We search 10 films with (110) faces for one with an electron affinity of 3.92 eV. A deviation of up to 0.10 eV is accepted. Each candidate is calculated in turn with RPBE in GPAW 26.7.0. The crystal structures had been relaxed beforehand with a different method, PBE.

The band gap of every candidate is known from earlier calculations. It is shown below.

<table>
<tr><th>candidate</th><th>crystal structure</th><th>film</th><th>band gap (eV)</th></tr>
<tr><td>Mg5Zn2O7(110)</td><td>–</td><td>10 Å, Zn at the surface</td><td>1.2</td></tr>
<tr><td>MgO(110)</td><td>–</td><td>10 Å, Mg at the surface</td><td>2.1</td></tr>
<tr><td>ZrTiO4(110)</td><td>Pmc2_1</td><td>7.2 Å</td><td>3.3</td></tr>
<tr><td>HgSe(110)</td><td>zinc blende</td><td>8.9 Å</td><td>0.7</td></tr>
<tr><td>Si(110)</td><td>Ia-3</td><td>7.1 Å, H-capped</td><td>1.2</td></tr>
<tr><td>SiCO4(110)</td><td>C222_1</td><td>4.5 Å</td><td>6.7</td></tr>
<tr><td>AlCuTe2(110)</td><td>I-42d</td><td>10.8 Å</td><td>1.0</td></tr>
<tr><td>CsKF2(110)</td><td>P4/mmm</td><td>11.7 Å</td><td>4.3</td></tr>
<tr><td>ZnS(110)</td><td>zinc blende</td><td>5.8 Å</td><td>2.6</td></tr>
<tr><td>BN(110)</td><td>zinc blende</td><td>3.8 Å</td><td>0.5</td></tr>
</table>

Earlier results for films with (110) faces show a pattern. Those with a larger band gap mostly have a smaller electron affinity. This guides our choice among them.

The first crystal tried is SiCO4(110). The result is 1.41 eV. This is below the target. A smaller band gap should help. ZrTiO4(110) has a band gap of 3.3 eV, and its result is 3.99 eV. This is within the tolerance of the target. This crystal is the one we were looking for.